Which of 11 films with (110) faces that contain copper has a work function of 4.77 eV, within 0.02 eV? The work function is calculated with PBEsol in the unnamed code, one candidate at a time.

The table lists the mean nearest-neighbour distance of each candidate, as obtained in earlier calculations.

```
candidate           crystal structure                     film  mean nearest-neighbour distance (Å)
ErYCu2(110)                   Heusler                    4.8 Å                                 2.73
AlCoCu(110)                      I4mm                   10.0 Å                                 2.40
Al6Co5Ni4Cu5(110)                   –  10 Å, Ni at the surface                                 2.40
Al2CoCu(110)                   P4/mmm                    4.0 Å                                 2.47
TaAlCu2(110)                   P4/mmm                   10.1 Å                                 2.54
TiAlCu2(110)                  Heusler                    4.2 Å                                 2.52
Al2CuAg(110)                     Pmmm                   10.2 Å                                 2.59
Mg3CuO4(110)                        –  12 Å, Cu at the surface                                 2.05
Cu(110)                           fcc                    6.3 Å                                 2.44
Zn2NiCu(110)                     Pmmm                    8.4 Å                                 2.49
Zn2Cu2AgPdPt2(110)                  –   9 Å, Pd at the surface                                 2.59
```

Among films with (110) faces that contain copper, those with a larger mean nearest-neighbour distance have mostly had a smaller work function in earlier results, and the choice of candidates follows this.

For TiAlCu2(110), the first candidate, the work function is 4.42 eV. To bring the value up, Al2CoCu(110) with a smaller mean nearest-neighbour distance (2.47 Å) is calculated next: 4.76 eV. The value falls inside the tolerance, so the search stops with this crystal.